Which of the crystals with the half-Heusler structure that contain ruthenium reaches a given linear thermal expansion coefficient at 300 K

To find a crystal with a linear thermal expansion coefficient at 300 K of 10 ×10⁻⁶/K, within 1 ×10⁻⁶/K, candidates from a set of 8 crystals with the half-Heusler structure that contain ruthenium are calculated one by one. The calculations use PBEsol in VASP 6.6.1. Listed below is the shear modulus for each candidate, known from calculations carried out earlier.

| candidate | shear modulus (GPa) |
|---|---|
| NbRuSb | 71 |
| ZrRuSb | 50 |
| VRuSi | 39 |
| NbRuSi | 55 |
| RuMoSi | 81 |
| TaRuSb | 76 |
| RuWSi | 86 |
| AlCuRu | 15 |

Among crystals with the half-Heusler structure that contain ruthenium, earlier results suggest that the linear thermal expansion coefficient at 300 K mostly falls as the shear modulus rises. The search uses this to choose the next candidate.

1. For the first candidate, NbRuSb, the calculation gives 6 ×10⁻⁶/K.
2. That is below the target. The next candidate therefore has a lower shear modulus: AlCuRu, at 15 GPa, which gives 10 ×10⁻⁶/K.

It matches the target of 10 ×10⁻⁶/K, so the search ends here.